PbSe (rock salt): setting the band gap by varying the biaxial strain in the (001) plane

The aim is to find the biaxial strain in the (001) plane that brings the band gap of PbSe (rock salt) to 0.405 eV, with a tolerance of 0.010 eV. Runs were done with PBEsol in SIESTA. The available settings are limited to -2, -1, 0, +1 and +2 %.

A first calculation was made at 0 %, giving 0.351 eV. Too low a value is obtained. To find the direction, a further run was made at -2 %, with a result of 0.219 eV.

A straight line through the last two runs reaches the target at about +0.8 %. The nearest available setting is +1 %, which gives 0.399 eV. The result is close enough to the target of 0.405 eV, and three runs were needed in total.